Among 13 crystals of space group R3m, a crystal with a minimum direct gap of 1.01 eV (tolerance 0.05 eV) is sought. Candidates are calculated one after the other with GLLB-SC using GPAW. All crystal structures had first been relaxed with r2SCAN+D3(BJ) before the values were calculated.

For each candidate, the mean atomic mass is available in advance, as shown below.

| candidate | mean atomic mass (u) |
|---|---|
| HgPbSe2 | 141 |
| GaInSe2 | 86 |
| InSe | 97 |
| InS | 73 |
| BiSbTeSe2 | 123 |
| InTe | 121 |
| HgPbTe2 | 166 |
| GaSe | 74 |
| InSbTe2Se | 114 |
| HgSnSe2 | 119 |
| MoS2 | 53 |
| Ga2SeS | 63 |
| CdPbTe2 | 144 |

Among crystals of space group R3m, those with a higher mean atomic mass have mostly been found to have a smaller minimum direct gap. The choice is guided accordingly.

The first crystal calculated is GaInSe2, with a minimum direct gap of 1.09 eV. Since the result is too high, a higher mean atomic mass is required. The candidate InSbTe2Se (114 u) gives 0.57 eV. By a straight line through the last two points, the target lies near a mean atomic mass of 90 u. InSe, with 97 u, comes closest and gives 1.01 eV. This crystal is accordingly taken as the one that was looked for, and no further crystals are examined.